# Finding a crystal with a given density of states near the Fermi level among crystals with the Heusler structure

There are 10 crystals with the Heusler structure to choose from. The aim is a density of states near the Fermi level of 0.29 states/eV per atom, within 0.05 states/eV per atom. Candidates are calculated one after the other with LDA in VASP 6.6.1. The volume per atom of each candidate is known from earlier calculations. The values are listed below.

| candidate | volume per atom (Å³) |
|---|---|
| ScPd2Sn | 16.695 |
| Mg2CdCu | 16.916 |
| InAuPd2 | 15.936 |
| Co2RuSi | 11.245 |
| AlFe2Mo | 11.822 |
| AlOs2Mo | 14.028 |
| TaAlOs2 | 14.529 |
| AlNi2Ru | 11.711 |
| MnNi2Sn | 12.795 |
| Ni2PdSn | 13.218 |

For crystals with the Heusler structure, earlier results indicate that the volume per atom and the density of states near the Fermi level tend to move in opposite directions. This informs which candidate to try. The first candidate is InAuPd2. Its density of states near the Fermi level comes out as 0.37 states/eV per atom. Too high. We move to a larger volume per atom and select ScPd2Sn, with 16.695 Å³. There the value is 0.48 states/eV per atom. The rule of thumb fails for ScPd2Sn. Its result lies further from the target. So the volume per atom is only a partial guide, and the search continues. Since the value exceeds the target, the next candidate is Mg2CdCu, whose volume per atom is larger at 16.916 Å³. Its result is 0.28 states/eV per atom. The result matches the target of 0.29 states/eV per atom. This crystal is the one sought.